### Reaching a chosen band gap in MoTeSe (P6_3mc) by adjusting biaxial strain in the (0001) plane

The question here concerns MoTeSe (P6_3mc): what biaxial strain in the (0001) plane brings its band gap to 0.53 eV, give or take 0.01 eV? Calculations with LDA, carried out in Quantum ESPRESSO 7.5, provide the answer. In answering it, we can draw only on calculations at -1.6, -0.8, 0, +0.8 and +1.6 %, the settings at which runs are possible.

The first run, at 0 %, gives 0.50 eV. Because the value falls short of the target and one point alone does not reveal the trend, we add a run at -0.8 %, which yields 0.53 eV. With this result inside the tolerance, the search stops, having taken two runs in total.